The question is which pressure gives Ti2CS2 (I4/mmm) a lattice parameter c of 9.3989 Å, within 0.0500 Å. It was answered by calculations with LDA in CP2K. Bear in mind that we can only look at 0, 2, 4, 6 and 8 GPa, since those are the settings for which runs can be done here.

A first calculation at 0 GPa yields 10.0676 Å. The value so far is too high. Since pressure usually shortens the lattice parameters, the next setting to try is 2 GPa, which gives 9.6705 Å.

A straight-line estimate through the last two runs lands at about 3.4 GPa. Since 4 GPa is the nearest available setting, that was run next, giving 9.4010 Å. That is close enough to the target of 9.3989 Å, and the search ends.